Task: among 14 crystals of space group Fm-3m, locate one whose mean nearest-neighbour distance lies within 0.03 Å of 2.70 Å. Each candidate gets its own r2SCAN calculation in the unnamed plane-wave code. Each candidate comes with a known mean atomic mass, as follows:

```
candidate  mean atomic mass (u)
ZrNbPb2O6                  69.5
Ba2GaOsO6                  63.1
BaLaZr2O6                  55.5
NbMo3                      95.2
Sr2NbAlO6                  39.1
K2TaAsO6                   43.0
K2NbRuO6                   36.8
Sr2GaOsO6                  53.1
KSn2BiO6                   58.1
AlIr7                     171.6
TiRh7                      96.0
Ca2GaOsO6                  43.6
Cu6PtAs                    81.4
TaMo3                     117.2
```

Earlier results for crystals of space group Fm-3m show that those with a higher mean atomic mass mostly have a larger mean nearest-neighbour distance. This guides the choice of candidates.

1. We begin the search at Sr2NbAlO6, which yields 2.09 Å.
2. Too low. We pick TiRh7 with a higher mean atomic mass of 96.0 u and obtain 2.69 Å.

That matches 2.70 Å, and the search ends with this crystal after two runs.